One of 12 crystals of three elements with a volume per atom of 11.8 Å³, within a tolerance of 0.6 Å³, is sought. The candidates are calculated in turn with r2SCAN, using GPAW.

Values of the mean atomic mass, known beforehand for every candidate, are collected in the following table.

\begin{tabular}{lr}
\hline
candidate & mean atomic mass (u) \\
\hline
LuAuSn (half-Heusler) & 163.55 \\
AlTlS2 (P6\_3/mmc) & 73.87 \\
TaRu6W (P4/mmm) & 121.40 \\
InAlSb2 (C222) & 96.33 \\
ZnSnO3 (R-3) & 46.42 \\
Zr5Hf3N8 (P-6m2) & 68.98 \\
MgCdSe2 (P-6m2) & 73.66 \\
InAgSe2 (P-4m2) & 95.16 \\
GaInSe2 (R-3m) & 85.62 \\
TiVN2 (P4/mmm) & 31.71 \\
ZnIn2Se4 (Aem2) & 87.27 \\
ZnCdO2 (P-6m2) & 52.45 \\
\hline
\end{tabular}

For crystals of three elements, a higher mean atomic mass has mostly been found to go with a larger volume per atom in earlier results, and the choice of the next candidate is guided accordingly.

For the first candidate, MgCdSe2, the calculation gives 26.2 Å³. To lower the result, a crystal with a lower mean atomic mass is required, and TiVN2, with 31.71 u, is selected. It gives 9.1 Å³. A straight line through the last two results places the target at a mean atomic mass of about 38.33 u. Of the candidates left, ZnSnO3 comes nearest, with 46.42 u, and it gives 11.4 Å³. Since this value lies within the tolerance, the crystal is identified as the one that was sought, three runs having been made in all.